At which share of Sn replaced by C does the lattice parameter c of Si2Sn (Cm) reach 7.1031 Å, within 0.0600 Å? I answered this with PBEsol calculations in VASP 6.6.1. I have 0, 25, 50, 75 and 100 % to choose from when setting up runs, and nothing in between.

The first run, at 25 %, gives 6.7512 Å.

The result is too low. I made a second run at 0 % to find the direction, and it gives 7.1083 Å.

This lies within the tolerance, which ends the search after two runs.